The aim is to identify, among 11 crystals of space group F-43m, a crystal whose longitudinal speed of sound is 3.84 km/s within 0.20 km/s. Calculations with PBE in SIESTA are performed on one candidate at a time.

The table below lists the mean nearest-neighbour distance of every candidate, taken from earlier calculations.

```
candidate	mean nearest-neighbour distance (Å)
MgZnAl4Se8	2.558
LiMgPdSn	2.834
CaLiAlAg	2.974
LiMgPtSn	2.823
HfZn4SnO8	2.039
MgZnRh4O8	2.046
Mg4SiSnO8	1.904
MgZnAl4O8	1.944
CsRbMnF6	2.129
NaLiSiH6	1.758
Li2ZnAl	2.690
```

For crystals of space group F-43m, the longitudinal speed of sound has been found in most cases to decrease as the mean nearest-neighbour distance increases, which informs the selection of the next candidate.

1. The search begins with MgZnAl4Se8, for which the calculation gives 4.83 km/s.
2. Since the value exceeds the target, the search turns to a crystal with a larger mean nearest-neighbour distance, namely LiMgPtSn (2.823 Å). The result is 4.19 km/s.
3. According to a straight line through the two most recent results, the target corresponds to a mean nearest-neighbour distance of about 2.968 Å. The candidate closest to this value is CaLiAlAg, with 2.974 Å, and it produces 3.91 km/s.

The result matches the target of 3.84 km/s, so this crystal is the one sought, found after three runs.